# ReMoTe2S2 (P-6m2): adjusting the pressure to match a given lattice parameter c

Here is a search problem. For ReMoTe2S2 (P-6m2), at which pressure does the lattice parameter c come to 12.29 Å within 0.03 Å? The runs use PBE+D3(BJ) in VASP. For this exercise, a calculation can be done at 0, 1.5, 3, 4.5 and 6 GPa, but not in between or beyond these values.

Run one is at 0 GPa and yields 12.64 Å. With the result too high, we use a piece of physics: pressure usually shortens the lattice parameters. That puts the next setting at 3 GPa, and the calculation gives 12.28 Å. This is within the tolerance, so the search ends here.